# Finding the biaxial strain in the (100) plane that gives CdSiAs2 (I-42d) the minimum direct gap we want

We run the unnamed code with HSE06 on CdSiAs2 (I-42d) and change the biaxial strain in the (100) plane until the minimum direct gap lands on 1.36 eV, within 0.01 eV. The settings we can actually compute are -1, 0, +1 and +2 %, and that is the full list.

We begin with -1 %, which gives 1.48 eV.
Starting at an end of the range, we get a value that is too high. That leaves one direction to search in. 0 % comes next and gives 1.42 eV.
Fitting a straight line to the last two results, we land at roughly +1.0 %. The closest setting is +1 %, and there we get 1.36 eV.
This one lands close enough to 1.36 eV, inside the tolerance, and the search ends.

Let's put every run in one table, in the order we made them.

\begin{tabular}{lr}
\hline
strain (\%) & minimum direct gap (eV) \\
\hline
-1 & 1.48 \\
0 & 1.42 \\
1 & 1.36 \\
\hline
\end{tabular}